## Screening films that contain aluminium by work function

Which of 12 films that contain aluminium has a work function of 4.80 eV, within 0.04 eV? We calculate the work function candidate by candidate with PBEsol in VASP.

Earlier calculations give the mean nearest-neighbour distance for every candidate, as the following table shows.

| candidate | crystal structure | film | mean nearest-neighbour distance (Å) |
|---|---|---|---|
| Al5CoNi2Rh2(100) | C2/m | 11.7 Å | 2.425 |
| ZnAlPd(110) | half-Heusler | 6.2 Å | 2.480 |
| AlCu(110) | P4/mmm | 18.0 Å | 2.562 |
| MnAlNi2(110) | Heusler | 8.1 Å | 2.426 |
| Al4RuMo(010) | Cmmm | 8.5 Å | 2.551 |
| AlCu4(10-11) | R-3m | 6.8 Å | 2.455 |
| Al2Cu(110) | antifluorite | 12.2 Å | 2.479 |
| Al2CoCu(100) | Pmn2_1 | 8.2 Å | 2.414 |
| Al5CoNi4(110) | P4/mmm | 8.0 Å | 2.419 |
| Al2Ni(100) | C2/m | 6.4 Å | 2.539 |
| ZrHf3Al4(110) | – | 12 Å, Zr at the surface | 2.722 |
| Li3AlGa2O6(100) | C2/m | 4.2 Å | 1.898 |

Among films that contain aluminium, a larger mean nearest-neighbour distance has mostly gone together with a smaller work function in earlier results, and the search makes use of this.

We begin with Al2Ni(100) and find 4.54 eV.

To raise the result, we pick MnAlNi2(110), whose mean nearest-neighbour distance is smaller at 2.426 Å. The calculation gives 4.77 eV.

The result lies within the tolerance. We take this crystal as the answer and end the search.